The task is to find, among 14 crystals of space group P-6m2, one with a mean nearest-neighbour distance of 2.25 Å within 0.02 Å. Candidates are calculated one after another using PET-OMAD-S in UPET. For every candidate, the mean atomic mass is already known and is given in the following table.

| candidate | mean atomic mass (u) |
|---|---|
| La2AgPtGe2 | 121.00 |
| Li2AsCl | 31.06 |
| Mo2AsN | 70.21 |
| TaCrC2 | 64.24 |
| Y7GaN8 | 50.26 |
| ZrHf3N4 | 85.34 |
| Pd2TeSe | 104.85 |
| Sc2TaNbN4 | 52.47 |
| Cd3Sn3B2C2 | 73.90 |
| La2BeSb2Te | 109.66 |
| ZnAu3 | 164.07 |
| Lu2ZrS2N2 | 76.19 |
| Nb4Se3S | 80.07 |
| HfNb3N4 | 64.15 |

To guide the choice, we rely on earlier results for crystals of space group P-6m2: where the mean atomic mass is higher, the mean nearest-neighbour distance is mostly larger as well. For ZnAu3, the first candidate, the calculated mean nearest-neighbour distance is 2.72 Å. To bring the value down, we pick a crystal with a lower mean atomic mass: Pd2TeSe, at 104.85 u. This gives 2.70 Å. Too high. A lower mean atomic mass should help, so Y7GaN8 is next, with a mean atomic mass of 50.26 u. It gives 2.26 Å. That matches the target of 2.25 Å within the tolerance, and the search is complete after three runs.